Which biaxial strain in the (001) plane gives Sr2HfTiO6 (Pmm2) an effective electron mass of 1.03 mₑ, within 0.04 mₑ? This is found by calculation, with PBE in CP2K. Crystal structures were relaxed with r2SCAN before these calculations. No setting other than -1.5, 0, +1.5 and +3 % can be run.

The search begins at -1.5 %, which gives 1.75 mₑ. Since the first run sat at the edge of the available settings and its value was too high, the remaining settings all lie on one side. Of these, +1.5 % is tried next and gives 1.13 mₑ. The step was in the right direction but fell short. A run at +3 % gives 1.04 mₑ. That meets the target of 1.03 mₑ within the tolerance, so no further runs are needed.

Summary of every run, earliest first.

| strain (%) | electron mass (mₑ) |
|---|---|
| -1.5 | 1.75 |
| 1.5 | 1.13 |
| 3 | 1.04 |